**Search over pressure for a target volume per atom in Se (P3_121)**

For Se (P3_121) we set out to find the pressure at which its volume per atom reaches 19.62 Å³, within 0.60 Å³, by calculation with PBE in the unnamed code. The set of settings we were able to run comprises 0, 7, 15 and 30 GPa and nothing else.

Our starting point was 0 GPa, where the calculation gave 29.92 Å³.

The value obtained so far was too high, and since pressure lowers the volume per atom, the search moved to 7 GPa, which gave 21.88 Å³.

That step was in the right direction but fell short, and going on to 15 GPa gave 19.71 Å³.

Since this is within the tolerance, the search was complete.